**Target volume per atom for Zn2HgTe2Se (P3m1): search over biaxial strain in the (10-10) plane**

The question for Zn2HgTe2Se (P3m1) is which biaxial strain in the (10-10) plane gives a volume per atom of 28.86 Å³ within 0.08 Å³. Runs with Stillinger-Weber in LAMMPS settle it. Calculations can be done at 0, +1.5, +3 and +4.5 % only, which sets the resolution of the answer.

Starting from +3 %, the calculation returns 29.11 Å³. The current result is too high, and stretching a crystal usually gives it more volume. The search accordingly continues with 0 % and obtains 28.28 Å³. Drawing a straight line through the last two points gives about +2.1 %. The nearest setting we can use, +1.5 %, yields 28.70 Å³. No setting meets the tolerance. The target of 28.86 Å³ lies between the results for +1.5 % and +3 %, which are neighbouring settings, but neither is close enough. The nearer one is +1.5 %, with 28.70 Å³. A straight line between the two results reaches the target at about +2.1 %.